Matching a required ionisation energy within films that contain cadmium

This entry searches 9 films that contain cadmium for an ionisation energy of 5.86 eV within 0.04 eV, calculating one candidate at a time by PBEsol in the unnamed plane-wave code. From earlier calculations, the candidates have the mean nearest-neighbour distances shown here.

```
candidate,crystal structure,film,mean nearest-neighbour distance (Å)
Be2CdHgS4(11-20),P3m1,7.5 Å,2.200
CdAg2SiS4(100),I-42m,8.3 Å,2.244
CsCd4P3(11-20),R-3m,10.9 Å,2.685
CdCu2SiTe4(100),I-42m,12.2 Å,2.529
MgCdS2(11-20),P3m1,12.2 Å,2.432
ZnCd4Te4Se(100),I-4m2,9.0 Å,2.669
ZnCdTe2(010),Cm,8.8 Å,2.639
MgCdHg3S5(100),Imm2,4.1 Å,2.433
CdTiO3(10-11),R-3,13.0 Å,1.917
```

I choose candidates with the help of earlier results for films that contain cadmium: in these, the mean nearest-neighbour distance and the ionisation energy mostly move in opposite directions, so a larger mean nearest-neighbour distance points to a lower ionisation energy. MgCdHg3S5(100) comes first and gives 5.76 eV. That is too low, so I turn to a crystal with a smaller mean nearest-neighbour distance: CdAg2SiS4(100), whose mean nearest-neighbour distance is 2.244 Å. It gives 5.83 eV. So this is the crystal the search was meant to find.